### Tuning the density of Al4BiSb3 (P-4m2) through the share of Sb replaced by As

The task was to set the share of Sb replaced by As so that Al4BiSb3 (P-4m2) had a density of 4.66 g/cm³, within 0.01 g/cm³. Calculations with PET-OMAD-S in UPET answered it. The available settings were 0, 33.3, 50, 83.3 and 100 %. No others could be used.

The search began at 100 %, which gave 4.52 g/cm³. The first run sat at the edge of the available settings, and its value came out too low. That left one side to search. 50 % came next and gave 4.66 g/cm³. This lay within the tolerance of the target, so we stopped.